To identify which of 15 crystals that contain copper had a density of 9.4 g/cm³ within 0.2 g/cm³, the candidates were calculated individually with r2SCAN in the unnamed plane-wave code. The mean atomic mass of each candidate was already known and is listed in the following table.

| candidate | mean atomic mass (u) |
|---|---|
| Cu8Se3O (F-43m) | 63.4 |
| NiCu3Ag2Sn2 (R3m) | 87.8 |
| CuPt4Ir (I422) | 172.7 |
| SrZn2Cu3 (P6/mmm) | 68.2 |
| CuAg (WC type) | 85.7 |
| CuSeCN (R3m) | 42.1 |
| Al3CuRu2 (Cmmm) | 57.8 |
| AlIn2Cu3O6 (C2/m) | 45.3 |
| MgCu2SiSe4 (I-42m) | 61.9 |
| Ga2Cu2SeS3 (C2) | 55.2 |
| TaAl5CuW (P4/mmm) | 70.4 |
| Al2NiCu5 (Pn-3m) | 53.8 |
| Cu2HgSnS4 (I-4) | 71.8 |
| AlGaCuAgTe4 (I-4) | 97.3 |
| CoNi3Cu8Ag4 (P3m1) | 73.4 |

Earlier work on crystals that contain copper had shown a general tendency for a higher mean atomic mass to accompany a higher density, and the search followed this tendency.

The search began with SrZn2Cu3, which gave a density of 6.8 g/cm³.

The value lay below the target, so the search moved to a higher mean atomic mass. For NiCu3Ag2Sn2, with 87.8 u, the calculation gave 9.4 g/cm³.

The crystal was therefore the one sought, and the search concluded.